The target is an electronic permittivity of 5.1 for Mg2ZnHgS4 (I-42m), with a tolerance of 0.1. We vary the share of S replaced by Te and compute each setting with r2SCAN in the unnamed code. We restrict the calculations to the settings 0, 25, 50, 75 and 100 %, since the setup admits no others.

We begin with a run at 25 %. It gives 5.7. This is too high, and one run does not show which way to go, so we make a second run at 0 %. It gives 5.1. This is close enough to the target of 5.1, and the protocol ends after two runs.